The change in volume per atom of Hf3Nb3C4 (P3m1) as a function of pressure

The task is to find the pressure that brings the change in volume per atom of Hf3Nb3C4 (P3m1) to -2.16 % within 0.30 %. To this end, calculations were performed with r2SCAN in VASP. The available settings are limited to 4, 8, 12 and 16 GPa, and calculations at intermediate values are not possible.

The initial run was made at 16 GPa and produced -7.17 %.

The starting setting was the most extreme one available. Its value fell short of the target. Settings on the far side do not exist, so the search moved the other way. With 12 GPa, the value is -5.63 %.

A straight line through the last two runs reaches the target at about 3.0 GPa. The nearest available setting is 4 GPa, which gave -2.06 %.

This value agrees with the target of -2.16 % within the tolerance, and the search ends here.

The following table records each of these runs in the sequence in which it was performed.

| pressure (GPa) | change in volume (%) |
|---|---|
| 16 | -7.17 |
| 12 | -5.63 |
| 4 | -2.06 |